Matching a wanted maximum zone-centre phonon frequency without LO shift across crystals of space group Cmcm

Goal: a maximum zone-centre phonon frequency without LO shift of 843 cm⁻¹, within 30 cm⁻¹, among 11 crystals of space group Cmcm. Candidates are calculated singly with r2SCAN in the unnamed plane-wave code.

Table: mean nearest-neighbour distance for each candidate, taken from earlier calculations.

```
candidate  mean nearest-neighbour distance (Å)
ZrSn2                                   2.9737
YGa2N3                                  2.0130
K2CrO4                                  1.9471
ZrPb2                                   3.0964
TlPbI3                                  3.2841
MgSiO3                                  1.8435
MgGeO3                                  1.9288
Na2MoO4                                 1.9176
ZrGe2                                   2.6785
CrB                                     1.9577
ZrGa2                                   2.7404
```

For crystals of space group Cmcm, earlier results link mean nearest-neighbour distance and maximum zone-centre phonon frequency without LO shift: where the mean nearest-neighbour distance is larger, the maximum zone-centre phonon frequency without LO shift is mostly lower. This trend guides the choice.

The calculation for K2CrO4, the first candidate, gives 964 cm⁻¹. Too high, so we move to a larger mean nearest-neighbour distance. For YGa2N3, with 2.0130 Å, the result is 756 cm⁻¹. Below the target: the next choice is CrB, with a smaller mean nearest-neighbour distance of 1.9577 Å, giving 836 cm⁻¹. This crystal is the one sought, and the search ends.